Using GPAW with PBEsol, we change the thickness of a film with (010) faces for AlGa2InP4 (Cm) until its ionisation energy lies within 0.02 eV of 5.47 eV. Relaxation of the structures had been done earlier, with PBE. Calculations are limited to the settings 4, 5.9, 7.9 and 9.9 Å.

A first calculation at 5.9 Å yields 5.67 eV. Too high. With a single point the direction is unknown, so we try 9.9 Å, which gives 5.48 eV. That meets the target 5.47 eV within the tolerance. Search complete after two runs.